A search of films that contain silicon for a given band gap

Given 9 films that contain silicon, we look for one whose band gap equals 2.4 eV within 0.1 eV, calculating candidates one by one with LDA in Quantum ESPRESSO 7.5. The mean nearest-neighbour distance of each candidate is known from earlier calculations and is listed below.

```
candidate       crystal structure                     film  mean nearest-neighbour distance (Å)
SiO2(100)                P4_12_12                    7.4 Å                                1.612
BaSi2(11-20)               P6/mmm                    4.1 Å                                2.664
MgSiO3(10-11)                 R-3                   11.7 Å                                1.769
TiSiO4(010)                  Cmmm                   12.5 Å                                1.792
TiSi(010)                       –  10 Å, Ti at the surface                                2.601
MnCoSi(010)                  Pnma                    7.1 Å                                2.276
LaSi(001)                    Pnma                    8.9 Å                                2.743
ZnSiAsP(11-20)                R3m                    7.7 Å                                2.239
TiSi2(001)                   Cmcm                    5.3 Å                                2.454
```

In earlier results for films that contain silicon, crystals with a larger mean nearest-neighbour distance mostly have a smaller band gap. This rule, which applies to films that contain silicon, directs the search.

For ZnSiAsP(11-20), the first candidate, the calculation gives 0.5 eV. The result is below target, so a smaller mean nearest-neighbour distance is called for. TiSiO4(010) has 1.792 Å and comes out at 1.0 eV. This is too low, so a crystal with a smaller mean nearest-neighbour distance is tried next: SiO2(100), whose mean nearest-neighbour distance is 1.612 Å. It gives 5.6 eV. Linear estimate from the last two points: a mean nearest-neighbour distance of about 1.737 Å. The closest remaining candidate is MgSiO3(10-11), at 1.769 Å, which gives 3.5 eV. The search stops here after four runs. The rule and the data collected up to this point place the mean nearest-neighbour distance of the wanted crystal between 1.769 Å and 1.792 Å, and none of the remaining candidates falls in that range. Of all results, MgSiO3(10-11)'s value of 3.5 eV came closest.